The task was to find the biaxial strain in the (001) plane that brought the density of ZrN (rock salt) to 7.62 g/cm³, within 0.02 g/cm³. Calculations were done with PBEsol in VASP. The search was limited to the settings for which runs were possible, namely -2.25, -1.5, -0.75 and 0 %.

The search began at −1.5 %, with a result of 7.58 g/cm³. −2.25 % came next and gave 7.68 g/cm³. It was chosen because the value had been too low and stretching a crystal usually lowers its density. The search ended without a match. −2.25 % and −1.5 % were adjacent settings whose results bracketed 7.62 g/cm³, yet both fell outside the tolerance. −1.5 % came closest with 7.58 g/cm³. Linear interpolation put the target at roughly −1.80 %.